Finding the thickness of a film with (001) faces at which RhRu (C2/m) reaches a target density of states near the Fermi level

We determine at what thickness of a film with (001) faces the density of states near the Fermi level of RhRu (C2/m) comes to 1.42 states/eV per atom within a tolerance of 0.01 states/eV per atom. The calculations are carried out with PBEsol in SIESTA. Before these calculations, the crystal structures had been relaxed with r2SCAN. Within the present set of calculations, the setting can take only the values 4.1, 8.2, 12.3 and 16.5 Å, and values in between are not accessible.

We begin at 16.5 Å, where the calculation yields 1.27 states/eV per atom.

The extreme setting used in the first run produced a value that was too low, which leaves only one side of the range open. The run with 12.3 Å follows and gives 1.37 states/eV per atom.

Moving on in the same direction, as the last step did not go far enough, we calculate at 4.1 Å and obtain 1.55 states/eV per atom.

With the target between the outcomes at 4.1 Å and 12.3 Å, the search moves to 8.2 Å, a setting between the two, where the result is 1.42 states/eV per atom.

Since this falls inside the tolerance, the search ends, after four runs in total.